The strain normal to the plane of CuAu5Sn6 (P-3m1) was to be brought to 0.6 %, within 0.1 %, by choosing the biaxial strain in the (0001) plane. Each run used r2SCAN in the unnamed code. Runs were possible only at -1.6, -0.8, +0.8 and +1.6 %.

Run 1 was made at +1.6 % and gave -0.9 %. The last value came out too low. As a crystal that is stretched in a plane usually gets thinner across it, the appropriate side was clear, and -0.8 % produced 0.6 %. The tolerance was met at this point, and the search for 0.6 % was complete.